Which of 14 crystals of three elements has a band gap of 0.46 eV, within 0.10 eV? We calculate the band gap with PBE+D2 in ABINIT, one candidate at a time. The calculations start from crystal structures that PBEsol has already relaxed.

The table lists the mean atomic mass of each candidate, which we already know.

```
candidate  structure  mean atomic mass (u)
Si5GeN8         R-3m                 23.22
Sn4Se3S5          Cm                 72.67
AlBSb2         P-4m2                 70.33
GeSn2Te3       P-3m1                115.47
Ge2SiN4       spinel                 32.77
AlGaO3           R3c                 28.94
MgZnO2          P3m1                 30.42
LiNbO3          R-3c                 29.57
Si3Ge3N8          C2                 29.59
ZnSiN2        Pna2_1                 30.37
Ga2SeS2           Cc                 56.51
Si2GeN4         Imma                 26.40
GaAlSb2          R3m                 85.06
AlBAs2           R3m                 46.91
```

Earlier results for crystals of three elements show that those with a higher mean atomic mass mostly have a smaller band gap. We use this to guide the choice.

We begin the search with Si2GeN4 and obtain 1.98 eV. Too high. A higher mean atomic mass should help, so we try Ga2SeS2 (56.51 u) and get 1.14 eV. We fit a straight line to the last two results and read off a mean atomic mass of about 80.88 u. Next is GaAlSb2, whose mean atomic mass of 85.06 u is closest. It gives 0.32 eV. A straight line through the last two results puts the target at a mean atomic mass of about 80.19 u. Of the candidates left, Sn4Se3S5 comes nearest (72.67 u), and it gives 0.52 eV. This crystal meets the requirement, and we end the search.